Locating a target refractive index among crystals that contain aluminium

The question is which of 15 crystals that contain aluminium has a refractive index of 1.8, within 0.1. The refractive index is calculated with PBEsol in the unnamed code, one candidate at a time. The table below lists the minimum direct gap of every candidate, taken from earlier calculations.

| candidate | structure | minimum direct gap (eV) |
|---|---|---|
| GaAlN2 | Pmc2_1 | 3.0 |
| Ba2Al3GaO8 | P3 | 3.9 |
| ZnAlGaSe4 | I-4 | 1.9 |
| Al3Si5N9O | Pbcm | 1.6 |
| Al5Sb4As | I-4 | 1.5 |
| AlGaCu2O4 | R-3m | 2.1 |
| Al3Ga2InP6 | Pm | 1.4 |
| Al4SeC2S | I-4 | 1.4 |
| Al4CN2O | I-42m | 2.4 |
| Al3AsP2 | Imm2 | 1.5 |
| RbKAl2H8 | Cmmm | 2.3 |
| Be2AlCuS4 | I-42m | 2.3 |
| AlGaAg2O4 | R-3m | 2.3 |
| AlGa5P6 | C222 | 1.5 |
| AlAgSiS4 | I-4 | 3.0 |

Earlier results for crystals that contain aluminium show that those with a larger minimum direct gap mostly have a lower refractive index. The choice of candidate follows this rule. For Al4SeC2S, the first candidate, the refractive index comes out as 2.7. Since the result is too high, GaAlN2 is taken next, with its larger minimum direct gap of 3.0 eV. It gives 2.3. Since the result lies above the target, the next candidate should have a larger minimum direct gap. The choice is Ba2Al3GaO8 (3.9 eV), giving 1.8. The crystal sought is thus found, its value meeting the target of 1.8 within the tolerance.